### Finding the biaxial strain in the (001) plane that gives In2SeS (Pm) a chosen band gap

Calculations with PBE+D3(BJ), run in GPAW, can tell us at which biaxial strain in the (001) plane the band gap of In2SeS (Pm) comes to 0.919 eV, within a tolerance of 0.030 eV. The calculations can only be carried out at a fixed set of settings, namely -2.4, -1.2, 0 and +1.2 %.

The first run, at 0 %, gives 0.481 eV. That is too low, and a single run does not show which way to move, so a second run is made at −1.2 %. It gives 0.704 eV. The last two points, joined by a straight line, suggest about −2.4 %. So the next run is at −2.4 %, the nearest setting, with a result of 0.917 eV. The value now falls within the accepted range around the target, so the search is complete after three runs.